# Target formation energy among crystals that contain indium

Target: a formation energy of -0.4368 eV/atom, within 0.0600 eV/atom, among 12 crystals that contain indium. Each candidate is calculated in turn with PBEsol in VASP. Earlier calculations provide the volumes per atom below for the candidates.

```
candidate          volume per atom (Å³)
AlGa2InSbAs3 (Pm)                 25.47
In9Pb (C2)                        26.18
Sc2GaInSe6 (R3)                   23.60
In2NiF4 (I4/mmm)                  15.80
InH3NF3 (Aem2)                    10.91
In4Sb3As (P-43m)                  33.00
AlInAg2Se4 (Ama2)                 25.75
In3BAs4 (Amm2)                    24.19
LiIn2Rh (Heusler)                 16.59
In4Ag3Sn (P4mm)                   21.39
In2Ag2Sb (Cm)                     21.84
Ti3InC (Pm-3m)                    14.81
```

The choice is guided by earlier results for crystals that contain indium: where the volume per atom is larger, the formation energy is mostly higher as well.

We start with Ti3InC, which gives -0.6260 eV/atom.

To raise the result, LiIn2Rh is chosen for its larger volume per atom of 16.59 Å³. It gives -0.4420 eV/atom.

This crystal satisfies the target within tolerance and is the one sought.